# Progress on finding a wanted density among crystals of the Cu3Au type

We calculate the density of 13 crystals of the Cu3Au type one by one with PBEsol in VASP until one reaches 1.9 g/cm³ within 0.4 g/cm³.

Each candidate comes with a known mean atomic mass, listed below.

| candidate | mean atomic mass (u) |
|---|---|
| Ni3Au | 93 |
| Rh3Ir | 125 |
| IrRu3 | 124 |
| LiAu3 | 149 |
| HfCo3 | 89 |
| Nb3Ge | 88 |
| In3Pd | 113 |
| Ni3Sb | 74 |
| Au3Pd | 174 |
| NdPt3 | 182 |
| SrCa3 | 52 |
| Pd3Pt | 129 |
| La3Al | 111 |

Earlier results for crystals of the Cu3Au type show that those with a higher mean atomic mass mostly have a higher density, and this guides the choice.

The first candidate is In3Pd, and its density comes out at 9.1 g/cm³. Too high. We therefore turn to SrCa3, whose mean atomic mass is lower at 52 u, and obtain 2.0 g/cm³. The result identifies this crystal as the one sought, which completes the search.